Finding a crystal with a given minimum direct gap among crystals of space group R3m

Which of 10 crystals of space group R3m has a minimum direct gap of 1.98 eV, within 0.08 eV? To answer this, the minimum direct gap of one candidate after another is calculated with rSCAN in VASP. The calculations start from structures that had previously been relaxed with PBEsol. The mean atomic mass of each candidate is known beforehand and appears in the table below.

```
candidate   mean atomic mass (u)
Sc2B3N5                       19
HgZnTe2                      130
Al3Ga4N7                      33
Cd5Te2SeS2                    96
Sc2GaIn2N5                    46
ZrGe2N4                       42
MgGeN2                        31
Si7PbC8                       31
GeSnCO                        55
CdHgSeS                      106
```

In earlier results for crystals of space group R3m, candidates with a higher mean atomic mass have mostly had a smaller minimum direct gap. This is used here to narrow the choice. Starting with HgZnTe2, we obtain 0.43 eV. Since the last result is too low, Sc2GaIn2N5 is chosen next for its lower mean atomic mass of 46 u. The calculation gives 1.93 eV. The result falls within the tolerance, so this crystal is the one sought, found after two runs.